# Determination of the biaxial strain in the (010) plane that yields a target mean nearest-neighbour distance in TaCu (C2/m)

The question addressed here is at which biaxial strain in the (010) plane the mean nearest-neighbour distance of TaCu (C2/m) reaches 2.5407 Å, within 0.0020 Å. It is answered by PBE calculations in GPAW 26.7.0. Only the settings -1, 0, +1 and +2 % are accessible to the calculations.

Starting at 0 %, the calculation returns 2.5149 Å. The current value is too low. It is known that stretching a crystal usually moves its atoms apart. The search therefore moves to +2 %, which yields 2.5408 Å. Since this is within the tolerance, the search terminates here, having required two runs.